Below, the strain along [001] under uniaxial stress is varied for Ba2TiSnO6 (P4/mmm) until its band gap lies within 0.01 eV of 1.59 eV. The calculations were done in GPAW 26.7.0 with PBE. Calculations are available only at the following settings: -1.2, 0, +1.2 and +2.4 %.

The first run, at +1.2 %, gives 1.70 eV.

The result is above the target. A single run does not tell us the direction, so a second one follows at 0 %, giving 1.81 eV.

The last two runs, joined by a straight line, point to about +2.4 %. The nearest available setting is +2.4 %. It gives 1.59 eV.

This is within the tolerance, so the search stops here.